## The share of Hf replaced by Zr at which Hf3TiS8 (single layer) reaches a target formation energy

We ask at which share of Hf replaced by Zr the formation energy of Hf3TiS8 (single layer) reaches -1.4883 eV/atom within 0.0030 eV/atom, and answer this with SevenNet-0 calculations in SevenNet. We compute this quantity only at 0, 33.3, 66.7 and 100 %.

Starting at 100 %, we obtain a value of -1.4318 eV/atom. The search starts at one end of the range, where the value turns out too high. The remaining settings all lie on one side, and the run with 66.7 % returns -1.4507 eV/atom. From a linear estimate, the target lies at about 0 %. The nearest setting we can use is 0 %, and it yields -1.4893 eV/atom. The result meets the tolerance, and no further runs are needed.